**Locating the biaxial strain in the (001) plane that yields a desired maximum zone-centre phonon frequency without LO shift for InBAs2 (P-4m2)**

We determine the biaxial strain in the (001) plane at which InBAs2 (P-4m2) attains a maximum zone-centre phonon frequency without LO shift of 548.5 cm⁻¹ to within 1.0 cm⁻¹, using PBE in VASP. Only the settings 0, +1.5, +3 and +4.5 % are admissible for the calculations.

A first calculation at 0 % returns 558.3 cm⁻¹. The opening run at the edge of the range produced a value that is too high. With one side excluded, the search continues at +1.5 %, which yields 549.1 cm⁻¹. This lies within the tolerance, and the search ends after two runs.